The question is which of 14 point defects in crystals that contain titanium has a change in volume per atom of 5.273 %, within 0.300 %. I calculate the change in volume per atom with rev-vdW-DF2 in VASP, one candidate at a time.

Here is the distance to the site's neighbours for each candidate, as known from earlier calculations.

| candidate | crystal structure | defect | mean distance to neighbours (Å) |
|---|---|---|---|
| TiCl3 | R-3 | 12.5% Sn | 2.73 |
| TiSeS | P-3m1 | Br-doped, cell of 24 atoms | 2.66 |
| Zr2TiVS8 | P-3m1 | Cl-doped, cell of 36 atoms | 2.63 |
| TiSe2 | CdI2 type | S-doped, cell of 27 atoms | 2.42 |
| TiZnAs2S8 | C2 | 6.25% P | 2.11 |
| TiSn2Se2S4 | P3m1 | 25% Al | 2.53 |
| TiSn2S6 | P-3m1 | Zr-doped, cell of 36 atoms | 2.57 |
| TiPtTe2Se2 | Pm | S-doped, cell of 24 atoms | 2.43 |
| TiS3 | P2_1/m | Hf-doped, cell of 32 atoms | 2.60 |
| Ti | hcp | 5.56% Sr | 3.05 |
| TiBrO | Pmmn | 25% Te | 2.62 |
| Ti2WMoTe8 | P3m1 | P-doped, cell of 36 atoms | 2.43 |
| TiMoS4 | P-6m2 | V-doped, cell of 24 atoms | 2.36 |
| TiTaTe4 | P-3m1 | Mn-doped, cell of 24 atoms | 2.70 |

For point defects in crystals that contain titanium, earlier results show the distance to the site's neighbours and the change in volume per atom mostly rising together. I use this to pick the next candidate.

First comes TiSn2Se2S4 with 25% Al. Its change in volume per atom is -3.340 %.

The result falls short, so a crystal with a larger distance to the site's neighbours comes next. For Ti with 5.56% Sr (3.05 Å) I get 5.184 %.

That is within the tolerance, so this is the crystal the search was for.